**The biaxial strain in the (001) plane at which CoSi2 (fluorite) reaches a set density**

The task is to find the biaxial strain in the (001) plane at which the density of CoSi2 (fluorite) reaches 5.01 g/cm³, within 0.01 g/cm³. Calculations with PET-OMat-S in UPET answer this. Calculations are available only at -2, -1, 0, +1 and +2 %.

The search starts at -2 %. The result is 5.04 g/cm³.

A result that is too high calls for a change of setting. The change is chosen because stretching a crystal usually lowers its density. -1 % is taken next. It yields 5.01 g/cm³.

The result matches the target of 5.01 g/cm³ within the tolerance. No further run is needed.